Using LDA in Elk 10.4.9, we searched for the biaxial strain in the (0001) plane at which YBe2N2Cl (P-6m2) has a minimum direct gap of 1.28 eV, within 0.02 eV. We took the structures from earlier relaxations with PBE. Only -1.6, -0.8, 0, +0.8 and +1.6 % are available as settings for the runs.

We started at +0.8 %. This gives 1.63 eV.

The value is too high, and one run does not show which way to go. A run at −0.8 % gives 1.39 eV.

A straight line through the last two runs points to about −1.53 %. The run at −1.6 %, the nearest setting, gives 1.27 eV.

The search stops here, since the result matches 1.28 eV within the tolerance.